## Finding the pressure at which Sr3SbAs (Pm-3m) has a given volume per atom

Find the pressure for which the volume per atom of Sr3SbAs (Pm-3m) equals 37.816 Å³, within 0.100 Å³. The calculations use revTPSS and run in VASP. Only the following settings can be computed: 0, 0.5, 1, 1.5 and 2 GPa.

First, a run at 0 GPa. This gives 39.540 Å³. We have a value that is too high. It is known that pressure lowers the volume per atom. This points to 1 GPa as the next setting. That run gives 38.332 Å³.

Draw a straight line through the last two results. It meets the target near 1.43 GPa. We run at 1.5 GPa, the closest setting. The result is 37.790 Å³. The target of 37.816 Å³ is reached within the tolerance. The search ends after three runs.

For reference, the runs are listed below in the order in which they were made.

```
pressure (GPa)	volume per atom (Å³)
0	39.540
1	38.332
1.5	37.790
```